This exercise looks for a band gap of 5.435 eV, within 0.100 eV, among 12 crystals that contain niobium. Candidates are run one after the other with PBE0@PBE in GPAW 26.7.0. The geometries used here come from earlier relaxations with PBEsol. Below, the candidates are listed with their known mean atomic mass.

```
candidate                  mean atomic mass (u)
NbZn2BiN4 (Pm)                            61.08
TaNbSe5 (Pmm2)                            95.53
Li2TaNbO6 (R-3)                           38.37
LiNbO3 (cubic perovskite)                 29.57
LaNbPb2S3O3 (Pmm2)                        79.04
K3NbO8 (I-42m)                            28.18
YNbO4 (P2_1)                              40.97
LiNbF6 (R-3)                              26.73
Li2TaNbO6 (Pmm2)                          38.37
Y2TaNbO8 (P1)                             48.30
K2TaNbO6 (Fm-3m)                          44.80
KLiTaNbO6 (R3)                            41.59
```

Earlier results for crystals that contain niobium show that those with a higher mean atomic mass mostly have a smaller band gap. This guides the choice of the next candidate.

First we calculate YNbO4: the band gap is 5.287 eV.

Since the value is below the target, the next choice is Li2TaNbO6 (R-3), whose mean atomic mass is lower at 38.37 u. The result is 5.498 eV.

The result matches the target of 5.435 eV, so this is the crystal sought. The search ends after two runs.